## Maximum zone-centre phonon frequency without LO shift of Sb2Te2S (single layer) as a function of biaxial strain in its plane

PBE+D3 calculations in CP2K 2026.2 locate the biaxial strain in its plane that gives Sb2Te2S (single layer) a maximum zone-centre phonon frequency without LO shift of 217 cm⁻¹, within 1 cm⁻¹. The available runs cover 0, +0.75, +1.5 and +2.25 % and no settings in between.

We start at +0.75 % and obtain 219 cm⁻¹. The value exceeds the target. A single run gives no direction, so we try +2.25 % next and get 208 cm⁻¹. The runs at +0.75 % and +2.25 % enclose the target. A run at +1.5 %, between the two, yields 214 cm⁻¹. No setting meets the tolerance. The target of 217 cm⁻¹ lies between the results for the neighbouring settings +0.75 % and +1.5 %, but neither result comes close enough. The nearer one is +0.75 %, with 219 cm⁻¹, and a straight line between the two results reaches the target at about +1.05 %.